Biaxial strain in the (001) plane needed for a given in-plane stress in Li2CN2 (I4/mmm)

Which biaxial strain in the (001) plane gives Li2CN2 (I4/mmm) an in-plane stress of 0.632 GPa, within 0.070 GPa? Runs with optB88-vdW in CP2K settle it. Calculations can be done at -1, -0.5, +0.5 and +1 % and at no other setting.

The search starts at -1 %, with a result of -0.692 GPa. The current value is too low. It is known that more stretching needs more tensile stress. This points to +0.5 %, and the run there gives 0.328 GPa. A straight line through the two latest runs points to about +0.95 %. The run at +1 %, closest to it, gives 0.647 GPa. The result lies within the tolerance, so no further run is needed.